**Volume per atom of InP (zinc blende) as a function of share of In replaced by Ga**

We look for the share of In replaced by Ga that brings the volume per atom of InP (zinc blende) to 24.0 Å³. A deviation of 0.3 Å³ is allowed. The method is PET-OMAD-S, in UPET 0.3.1. The available settings are 0, 25, 50, 75 and 100 %, and no others.

At 50 %, the first run gives 22.7 Å³. Too low, and one run gives no direction. A second run follows at 100 %. It gives 20.1 Å³. A linear estimate from the last two runs gives about 25 %. The closest setting we can use is 25 %. The result is 24.0 Å³. This is within the tolerance. The search ends.